## Search over strain along [100] under uniaxial stress for a target transverse strain of TiV3Co4Si4 (Pm)

Wanted is the strain along [100] under uniaxial stress at which the transverse strain of TiV3Co4Si4 (Pm) comes to 0.274 %, give or take 0.050 %. The answer comes from calculations with PET-OMat-S in UPET. Runs are possible only at -1.6, -0.8, +0.8 and +1.6 %.

The first run is at +0.8 % and gives -0.262 %. So far the value is too low. It is known that a crystal that is stretched in one direction usually shrinks across it. This points to -0.8 % as the next setting. The result is 0.266 %. This is within the tolerance of the target. The search ends with two runs in total.